Question: at which biaxial strain in its plane does the band gap of Sb2Te2Se (single layer) come to 0.915 eV, within 0.010 eV? I answer it with PBE+D3 calculations in CP2K. I have no settings other than -3, -1.5, 0, +1.5 and +3 % to work with.

I begin with 0 % and get 0.807 eV.

That is below the target. I cannot yet tell the direction, so I run -1.5 % as well. Result: 0.892 eV.

The last step went the right way, only not far enough. At -3 % the result is 0.920 eV.

That meets the target of 0.915 eV, and I end the search.

Interpolating between runs, I expect exactly 0.915 eV at about -2.73 %.